# Tuning the transverse speed of sound of Cd3Se2S (Cmc2_1) by share of Cd replaced by Mg

The aim is to find the share of Cd replaced by Mg at which the transverse speed of sound of Cd3Se2S (Cmc2_1) reaches 1.86 km/s, within 0.03 km/s. This is determined by a series of MACE-MPA-0 calculations in MACE. Calculations are available only at the following settings: 33.3, 66.7, 83.3 and 100 %.

At 100 %, the initial calculation yields 2.47 km/s. The first run used the extreme setting, and the value it gave is too high. Only settings on one side of the range remain, so 66.7 % is tried next. It gives 2.12 km/s. According to a linear estimate based on the last two runs, the target should be met at about 42 %. At 33.3 %, the nearest setting that can be used, the result is 1.86 km/s. The result at 33.3 %, 1.86 km/s, is sufficiently close to 1.86 km/s. In total, three runs were needed.